# Finding the strain along [001] under uniaxial stress that gives Ba2ZrTiO6 (Pmm2) a chosen density

Suppose we want the density of Ba2ZrTiO6 (Pmm2) to be 6.00 g/cm³, within 0.01 g/cm³. At which strain along [001] under uniaxial stress does this happen? We find out through calculations with PET-MAD-S 1.6, run in UPET 0.3.1. Only -0.75, 0, +0.75 and +1.5 % are available as settings for the runs, and any answer must be chosen from among them.

A first run at 0 % gives us 6.06 g/cm³. With a value that is too high, we can use what physics tells us to pick the next setting. In this case stretching a crystal usually lowers its density, which points toward +1.5 %, and that setting gives 6.01 g/cm³. That result is close enough to the target, 6.00 g/cm³, and the search ends after two runs.